## A target mean nearest-neighbour distance among crystals that contain selenium

This section searches 12 crystals that contain selenium for one with a mean nearest-neighbour distance of 2.866 Å, to within 0.020 Å. Candidates are calculated one at a time with r2SCAN in VASP 6.6.1. The mean atomic mass of every candidate is already known and is listed in the following table.

\begin{tabular}{lrr}
\hline
candidate & structure & mean atomic mass (u) \\
\hline
ZrSeO & P4/nmm & 62.1 \\
Mg3Se2S & P-3m1 & 43.8 \\
BeCd5Se3S3 & P3m1 & 75.3 \\
Zn3Cd6HgTe8Se2 & C2 & 112.5 \\
Ga2Se3 & Imm2 & 75.3 \\
BeCu2SnSe4 & Ama2 & 71.3 \\
Ge4Sn3Se7 & C2/m & 85.7 \\
AlGaCu2Se2O2 & C2 & 51.7 \\
YTaSe4 & C2/c & 97.6 \\
FeCu3Se2S2 & Cmm2 & 58.6 \\
TlAg2Se2 & I4/mmm & 115.6 \\
MgIn2Se4 & I-42m & 81.4 \\
\hline
\end{tabular}

Earlier results suggest a useful rule for crystals that contain selenium: where the mean atomic mass is higher, the mean nearest-neighbour distance is mostly larger as well. The search followed this rule in choosing candidates.

The first candidate is MgIn2Se4, and its mean nearest-neighbour distance comes out as 2.589 Å. Since the result lies below the target, the next candidate should have a higher mean atomic mass. This is Zn3Cd6HgTe8Se2, with 112.5 u, and its calculation gives 2.692 Å. The value falls short of the target, and the search therefore moves to a higher mean atomic mass. For TlAg2Se2, with a mean atomic mass of 115.6 u, the result is 2.856 Å. With this result the search is complete: this crystal is the one that was looked for, and it took three runs to find it.